We ask at which biaxial strain in the (100) plane the strain normal to the plane of ZrHfO4 (P-4m2) reaches 1.239 %, within 0.200 %. LAK calculations in VASP answer this. Calculations are available only at -3, -1.5, +1.5 and +3 %.

The search begins at +3 %, with a result of -2.356 %. So far the value is too low. The next setting is -1.5 %, chosen because a crystal that is stretched in a plane usually gets thinner across it. It gives 1.210 %. It matches the target of 1.239 % within the tolerance. No further runs are needed.